### Screening crystals that contain tellurium for a target band gap

The band gap of 9 crystals that contain tellurium is calculated one by one with TASK (GPAW 26.7.0) until one reaches 1.7 eV within 0.1 eV. Structures relaxed beforehand with HSE06. Candidates with their known mean atomic mass:

```
candidate	structure	mean atomic mass (u)
Ge3PbTe4	Pm	116.9
Ba5TeSe4	I4/m	113.0
MgTe	wurtzite	76.0
AlGaTeS2	P4_3	57.7
SnPbTe2	R3m	145.3
AlCuTe2	P-4m2	86.4
AlGaTeS2	Pmm2	57.7
AlAgTe2	I-42d	97.5
ZnCu2SiTe4	I-42m	91.4
```

Among crystals that contain tellurium, those with a higher mean atomic mass have mostly had a smaller band gap in earlier results, so the search uses mean atomic mass as a guide.

The first candidate, AlGaTeS2 (P4_3), gives 3.3 eV. Too high, so the search moves to a higher mean atomic mass. ZnCu2SiTe4, with 91.4 u, gives 1.0 eV. From the last two results, linearly, target at mean atomic mass ≈ 81.1 u. MgTe comes closest with 76.0 u and gives 4.9 eV. Estimate by straight line: mean atomic mass ≈ 88.6 u. Next AlCuTe2 (86.4 u): 1.8 eV. Result for AlCuTe2: 1.8 eV. Within tolerance. Search ends.